**In-plane stress of TiSiGe (F222) as a function of biaxial strain in the (001) plane**

The aim is to find the biaxial strain in the (001) plane at which the in-plane stress of TiSiGe (F222) reaches −1.90 GPa, within 0.30 GPa. This is determined from PBE calculations in CP2K. The available settings are limited to -1, -0.5, +0.5 and +1 %.

At +1 %, the first calculation gives 2.44 GPa. The next run uses +0.5 % and gives 1.25 GPa. It was chosen because the value so far is too high and more stretching needs more tensile stress. Fitting a straight line to the last two results puts the target near −0.82 %. The run is made at −1 %, the nearest available setting, giving −2.70 GPa. A straight line through the last two runs reaches the target at about −0.70 %. The nearest available setting is −0.5 %, which gives −1.31 GPa. The results for −1 % and −0.5 % enclose −1.90 GPa, yet both fall outside the tolerance, and these two settings are neighbours. The best available result is therefore −1.31 GPa, from −0.5 %. On a straight line between the two, the target is reached at about −0.71 %.